## Mean nearest-neighbour distance of Na3AgO (Pm-3m) against biaxial strain in the (001) plane, aiming for a target value

Aim: find the biaxial strain in the (001) plane at which Na3AgO (Pm-3m) has a mean nearest-neighbour distance of 2.4452 Å, within 0.0020 Å. The runs use PBEsol in CP2K. Only -2.4, -1.6, -0.8 and 0 % are on offer as run settings.

We begin at 0 %, which gives 2.4737 Å. Because stretching a crystal usually moves its atoms apart, and the current value is too high, -1.6 % is the setting to try next. It gives 2.4451 Å.

This meets the target of 2.4452 Å to within the tolerance, and the search ends. An interpolation between the runs suggests that 2.4452 Å itself would come at roughly -1.594 %.